## Adjusting the mean nearest-neighbour distance of MgCuPCl (Pmm2) by varying the pressure

The task is to find the pressure at which MgCuPCl (Pmm2) has a mean nearest-neighbour distance of 2.3216 Å, allowing a deviation of 0.0020 Å. To do so, we perform calculations with PBE in GPAW. It should be kept in mind that runs are possible at 0, 1.5, 3 and 6 GPa and at no other settings.

A first calculation is made at 0 GPa. The result is 2.3303 Å. The value so far is too high. We know that pressure usually brings the atoms closer together, so the next setting to try is 1.5 GPa. It gives 2.3227 Å. This lies within the tolerance, and we stop the search at this point.